For LiFeS2 (P-3m1), the biaxial strain in the (001) plane is sought at which the mean nearest-neighbour distance comes to 2.34 Å, within 0.01 Å. Each run is a calculation with PET-OMat-S in UPET 0.3.1. The set of settings at which calculations were possible is limited to -1.5, 0, +1.5 and +3 %.

A first run is made at +3 %, giving 2.39 Å. Given that the present result is too high, and given that stretching a crystal usually moves its atoms apart, the appropriate next setting is +1.5 %. It gives 2.37 Å. The value approached the target without reaching it, so the setting is taken further, to 0 %, where the result is 2.36 Å. Since the last step fell short, the next run proceeds further in the same direction, to -1.5 %. It gives 2.34 Å. This lies within the tolerance around the target of 2.34 Å, and the search ends after four runs.